The longitudinal speed of sound of crystals that contain iron and the selection of a candidate

Among 10 crystals that contain iron, the aim is to find one with a longitudinal speed of sound of 6.794 km/s, within 0.100 km/s, calculating one candidate at a time with PET-OMat-S in UPET. Values of the mean nearest-neighbour distance, known from earlier calculations, are collected below for all candidates.

| candidate | structure | mean nearest-neighbour distance (Å) |
|---|---|---|
| Fe4Co3Pt | Cmmm | 2.475 |
| FeCo2Pt3 | C2/m | 2.663 |
| FeSe | rock salt | 2.586 |
| FeNiC2O6 | R-3 | 1.466 |
| Fe2NiPt | I4/mmm | 2.543 |
| Mn3Fe6SiGe2 | Immm | 2.425 |
| Fe3CoNi2 | P3m1 | 2.426 |
| MnFeCoNi | Pmm2 | 2.445 |
| Al5FeCu4 | P4/mmm | 2.539 |
| Fe2Ni2Pt3Ir | Pmmm | 2.642 |

As earlier results for crystals that contain iron show, those with a larger mean nearest-neighbour distance tend to have a lower longitudinal speed of sound, which serves as a guide in choosing candidates. The first candidate is FeCo2Pt3, with a longitudinal speed of sound of 4.191 km/s. With the value too low, FeNiC2O6 follows, having a smaller mean nearest-neighbour distance of 1.466 Å. It gives 6.860 km/s. This meets the target: FeNiC2O6 gives 6.860 km/s, reached after two runs.